### A target surface energy among films that contain cadmium

The task is to identify which of 12 films that contain cadmium reaches a surface energy of 0.281 J/m² within 0.009 J/m². Calculations with r2SCAN in the unnamed plane-wave code treat one candidate at a time.

The mean nearest-neighbour distance of the candidates, as obtained in earlier calculations, is summarised in the following table.

| candidate | crystal structure | film | mean nearest-neighbour distance (Å) |
|---|---|---|---|
| CdS(11-20) | wurtzite | 12.6 Å | 2.499 |
| ZnCdSe2(11-20) | R3m | 6.2 Å | 2.459 |
| MgCdHg3S5(100) | Imm2 | 6.2 Å | 2.476 |
| Cd3SeS2(100) | Imm2 | 6.3 Å | 2.508 |
| Zn2CdTe3(100) | I-4m2 | 8.8 Å | 2.640 |
| Zn4CdTe4Se(100) | Imm2 | 4.3 Å | 2.520 |
| CdSnO3(11-20) | R-3 | 8.2 Å | 2.059 |
| Zn2Cd2SeS3(11-20) | R3m | 4.0 Å | 2.346 |
| CdGeAsP(11-20) | R3m | 6.1 Å | 2.410 |
| CdSO4(100) | Pmn2_1 | 13.0 Å | 1.603 |
| Zn2CdSe3(10-10) | P6_3mc | 7.1 Å | 2.435 |
| Cd2Hg2Te3Se(11-20) | R3m | 9.3 Å | 2.714 |

Among films that contain cadmium, a larger mean nearest-neighbour distance mostly goes with a smaller value of surface energy, according to earlier results. The search makes use of this.

For CdSO4(100), the first candidate, the calculation gives 0.478 J/m².

To bring the value down, the next candidate is CdSnO3(11-20), with a larger mean nearest-neighbour distance of 2.059 Å. Its result is 1.296 J/m².

The result for CdSnO3(11-20) moved away from the target, against the rule of thumb, so the mean nearest-neighbour distance does not account for everything. The search continues. To bring the value down, the next candidate is Cd2Hg2Te3Se(11-20), with a larger mean nearest-neighbour distance of 2.714 Å. Its result is 0.189 J/m².

A straight line through the last two results places the target at a mean nearest-neighbour distance of about 2.660 Å. Of the remaining candidates, Zn2CdTe3(100) comes closest with 2.640 Å, and it gives 0.283 J/m².

This is the crystal that was looked for, and the search ends.